Of 10 crystals of space group P6_3/mmc, the aim was to identify one with a minimum direct gap of 4.276 eV, to within 0.100 eV. The minimum direct gap was obtained with r2SCAN in the unnamed code, candidate by candidate. The mean nearest-neighbour distance of each candidate was already known from earlier calculations and is listed below.

| candidate | mean nearest-neighbour distance (Å) |
|---|---|
| AlCuSe2 | 2.3274 |
| Ga2O3 | 1.9424 |
| LiScO2 | 1.8543 |
| SrHfO3 | 2.1701 |
| LiYO2 | 1.9019 |
| GaInS3 | 2.4576 |
| AlAgO2 | 1.9655 |
| ScAlO3 | 1.9131 |
| Na2Se | 2.9448 |
| LiLaO2 | 1.9468 |

In selecting candidates, I relied on the trend found earlier for crystals of space group P6_3/mmc: those with a larger mean nearest-neighbour distance mostly showed a smaller minimum direct gap. Starting with LiLaO2, the minimum direct gap was found to be 3.794 eV. As the result lay below the target, LiScO2 was taken next for its smaller mean nearest-neighbour distance of 1.8543 Å, and it gave 4.344 eV. This crystal therefore matched the target of 4.276 eV, and the search was complete after two runs.